This part records a search among 11 crystals that contain nickel for a density of 15.9 g/cm³, within 0.2 g/cm³. Each candidate was calculated on its own with PW91 in SIESTA.

The mean atomic mass of each candidate was already known. I list it below.

```
candidate              mean atomic mass (u)
NiPt (CsCl type)                        127
Co2NiIr (Pmmm)                           92
AlInNi2Cu2 (P3m1)                        64
NiCuPdSn (F-43m)                         87
TiNiSb (half-Heusler)                    76
Ga4NiCu4Pt (P4mm)                        79
NiSi (P2_13)                             43
AlNiCu (P3m1)                            50
FeNi (P4/mmm)                            57
Zr2Ni (I4/mcm)                           80
NiSb (NiAs type)                         90
```

In my earlier results for crystals that contain nickel, those with a higher mean atomic mass mostly also have a higher density. I used this to guide the choice, but only within crystals that contain nickel.

The first candidate was Co2NiIr. Its density came out as 12.8 g/cm³. That is too low, so I moved to a crystal with a higher mean atomic mass: NiPt, at 127 u. It gave 15.8 g/cm³. The value is close enough to 15.9 g/cm³, so this crystal is the one I wanted, found after two runs.